### Tuning the formation energy of Ge2Sb2Se5 (Cm) by share of Se replaced by S

This search looks for the share of Se replaced by S at which the formation energy of Ge2Sb2Se5 (Cm) hits −0.331 eV/atom to within 0.006 eV/atom, using LDA as implemented in GPAW. Runs are possible only at 0, 40, 60, 80 and 100 %.

Our first setting is 60 %. It gives −0.278 eV/atom. We are above the target and do not yet know which way to move. So the next run is at 80 %, which gives −0.301 eV/atom.

Since the last step fell short, the next setting is 100 %, beyond it. It yields −0.332 eV/atom. This is close enough to the target of −0.331 eV/atom, and the search stops after three runs. For exactly −0.331 eV/atom, interpolation between the runs gives about 99.4 %.